Which pressure brings the lattice parameter c of TiNiSi4 (F222) to 8.47 Å, within 0.01 Å? Calculations with PBEsol, done in VASP 6.6.1, settle this. Only the settings 0, 5, 10 and 20 GPa can be computed.

The search starts at 10 GPa. The result is 8.41 Å. Result so far: too low. From physics, pressure usually shortens the lattice parameters. The search therefore continues with 5 GPa, which gives 8.47 Å. This matches 8.47 Å within the tolerance. The search stops after two runs.